Which of 12 crystals of space group R32 has a maximum zone-centre phonon frequency without LO shift of 726.92 cm⁻¹, within 20.00 cm⁻¹? To find out, the maximum zone-centre phonon frequency without LO shift is calculated with SevenNet-l3i5 in SevenNet for one candidate at a time. The following table gives the mean atomic mass, known already, for all candidates.

```
candidate  mean atomic mass (u)
SrTi2SnO6                  39.8
SrSc2TiO6                  32.1
RbLiTa2O6                  55.0
SrTiBi2O6                  64.9
IrRu5                     116.3
CrWMoN3                    62.3
ScGaO3                     32.5
SrZrTi2O6                  37.1
Au5As                     176.6
CaHfRu2O6                  51.7
SrLaSn2O6                  56.0
Al2SnPbO6                  47.6
```

For crystals of space group R32, earlier results link a higher mean atomic mass to a lower maximum zone-centre phonon frequency without LO shift in most cases. The choice of the next candidate follows this rule. For ScGaO3, the first candidate, the calculation gives 630.26 cm⁻¹. This is too low, so a crystal with a lower mean atomic mass comes next: SrSc2TiO6, with 32.1 u. It gives 725.63 cm⁻¹. The crystal sought is therefore this one, found within the tolerance of the target after two runs.